This search concerns 9 crystals of space group P2_1, of which one with a density within 0.20 g/cm³ of 7.76 g/cm³ is to be found. Each candidate is evaluated separately in UPET 0.3.1 with PET-MAD-S 1.6+D3(BJ). Known values of the mean atomic mass for all candidates are given in the following table.

| candidate | mean atomic mass (u) |
|---|---|
| Rb2B2SeS5 | 43.18 |
| HfTiO4 | 48.39 |
| YTaO4 | 55.64 |
| HfWO4 | 71.05 |
| ZrTiO4 | 33.85 |
| Co2SiGe | 54.65 |
| ZrSiO4 | 30.55 |
| GaRu2P | 75.71 |
| SbAsSeSI2 | 93.59 |

In earlier results for crystals of space group P2_1, the mean atomic mass and the density mostly rise together: a higher mean atomic mass goes with a higher density. This trend is used in selecting the next candidate.

Co2SiGe was calculated first and yielded 8.25 g/cm³. To bring the value down, the search moved to a lower mean atomic mass: HfTiO4, with 48.39 u, gave 7.62 g/cm³. The value falls within the tolerance, so the search was stopped at this crystal.